# Searching among crystals of space group Pmm2 for a prescribed density

Calculations with VASP 6.6.1, using PBEsol, are performed candidate by candidate in order to find which of 11 crystals of space group Pmm2 has a density of 13.5 g/cm³, within 0.4 g/cm³. For each candidate, the mean atomic mass is available beforehand, as shown below.

```json
[
  {"candidate": "Ti2NbAl5", "mean atomic mass (u)": 40.4},
  {"candidate": "In4Sb2AsP", "mean atomic mass (u)": 101.1},
  {"candidate": "ZrNbGe2O6", "mean atomic mass (u)": 42.5},
  {"candidate": "Ni6Sn2BiSb", "mean atomic mass (u)": 92.0},
  {"candidate": "Ti2Nb2Si3Ge", "mean atomic mass (u)": 54.8},
  {"candidate": "TaNb3Bi2As2", "mean atomic mass (u)": 128.4},
  {"candidate": "TiCo2Ag", "mean atomic mass (u)": 68.4},
  {"candidate": "NiW", "mean atomic mass (u)": 121.3},
  {"candidate": "Hg7Pd", "mean atomic mass (u)": 188.8},
  {"candidate": "BaZnAsI", "mean atomic mass (u)": 101.1},
  {"candidate": "SiGeSnPb", "mean atomic mass (u)": 106.7}
]
```

The choice is guided by earlier results for crystals of space group Pmm2, in which the density is mostly higher where the mean atomic mass is higher.

The calculation for Ti2NbAl5, the first candidate, yields 4.3 g/cm³. This is too low, so a crystal with a higher mean atomic mass is taken next: TaNb3Bi2As2, whose mean atomic mass is 128.4 u. It gives 10.8 g/cm³. Being too low, the result points towards a higher mean atomic mass. The choice falls on Hg7Pd (188.8 u), which gives 13.4 g/cm³. The result agrees with the target of 13.5 g/cm³ to within the tolerance, so this crystal is the one required.